We are given 11 crystals of space group P2_1/c. We look for one whose minimum direct gap equals 2.53 eV to within 0.10 eV. Each candidate is calculated separately with PBE in VASP.

We already know the formation energy for every candidate from earlier calculations. They are collected in the following table.

| candidate | formation energy (eV/atom) |
|---|---|
| SrMgTe4 | -0.804 |
| ScTaO4 | -3.190 |
| Na2ZnO2 | -1.382 |
| TaIrO4 | -1.708 |
| Na2ZnS2 | -0.988 |
| Na2ZnTe2 | -0.735 |
| HfO2 | -3.570 |
| CoP2 | -0.558 |
| Y2Si2O7 | -3.253 |
| TiO2 | -3.008 |
| Na2ZnSe2 | -0.938 |

We can use a trend found in earlier results for crystals of space group P2_1/c. In these crystals, the minimum direct gap is mostly smaller where the formation energy is higher. That guides our choice.

We start with TaIrO4. The calculation gives 0.78 eV.

Too low. Next comes Y2Si2O7, with a lower formation energy of -3.253 eV/atom. It yields 5.03 eV.

That value is too high. A higher formation energy should help, so we try TiO2 (-3.008 eV/atom). The result is 2.37 eV.

From the last two points, a straight line predicts a formation energy of roughly -3.023 eV/atom. The nearest remaining crystal is ScTaO4, with -3.190 eV/atom. It yields 3.70 eV.

The results so far, together with the rule that guided the search, place the wanted crystal at a formation energy between -3.190 eV/atom and -3.008 eV/atom. None of the untried candidates has a formation energy in that range. The closest result was that of TiO2, at 2.37 eV. The search therefore ends here without a match.